The film height of GeSnPCl (single layer) depends on the biaxial strain in its plane. We seek the setting that gives 8.210 Å, within 0.005 Å, using calculations with PBEsol in VASP 6.6.1. Runs may be carried out at 0, +0.75, +1.5 and +2.25 %, and at no other settings.

Starting at +2.25 %, we obtain 8.178 Å. The first run was placed at one end of the range of settings, and its result came out too low. Only settings on one side are left to try, so the search moves to +0.75 %, which gives 8.246 Å.

Drawing a straight line through the two most recent points, we expect the target at roughly +1.54 %. The closest setting we can use is +1.5 %. It gives 8.211 Å. The target of 8.210 Å is reached at +1.5 %, where the value is 8.211 Å. The search took three runs in total.

The following table gathers the runs just described, arranged in the order in which they were performed.

| strain (%) | height (Å) |
|---|---|
| 2.25 | 8.178 |
| 0.75 | 8.246 |
| 1.5 | 8.211 |